# Selection of a crystal from crystals that contain oxygen by its maximum lasting d-shell moment

The question is which of 16 crystals that contain oxygen has a maximum lasting d-shell moment of 2.982 μB, within 0.200 μB. The maximum lasting d-shell moment is calculated for one candidate at a time with PBEsol+DMFT in w2dynamics. The crystal structures had been relaxed beforehand with HSE06, a different method from the one used here. The DMFT results are for the paramagnetic state at 600 K. The following table lists the previously calculated maximum instantaneous d-shell moment of each candidate.

| candidate | structure | max. instantaneous moment of a d shell (μB) |
|---|---|---|
| TiZn2SnO6 | R3 | 1.160 |
| Zr3TiO8 | I-42m | 1.185 |
| Ba2LaRuO6 | P-1 | 2.698 |
| La2TiInO6 | R-3 | 1.328 |
| NiMoO4 | Cmcm | 1.898 |
| ZrCoO3 | R-3 | 2.903 |
| SrSc2TiO6 | P4/mmm | 1.188 |
| Ba2LaRuO6 | R-3 | 2.700 |
| Mg2NiO3 | Immm | 1.911 |
| NiWO4 | P2/c | 1.896 |
| Ag4WMoO8 | F-43m | 1.567 |
| LiNbO3 | R3c | 1.360 |
| MnWO4 | P2/c | 4.835 |
| MgTiO3 | R-3 | 1.169 |
| BaCaInRuO6 | F-43m | 2.675 |
| MgMnW2O8 | P2 | 4.818 |

Among crystals that contain oxygen, maximum instantaneous d-shell moment and maximum lasting d-shell moment mostly rise together according to earlier results. This trend was used to pick the next candidate.

Ag4WMoO8 was calculated first and gives 0.000 μB.

Too low a value is obtained, so the search moves to a larger maximum instantaneous d-shell moment. ZrCoO3, at 2.903 μB, gives 2.880 μB.

The search therefore stops here, since this is the crystal that was sought.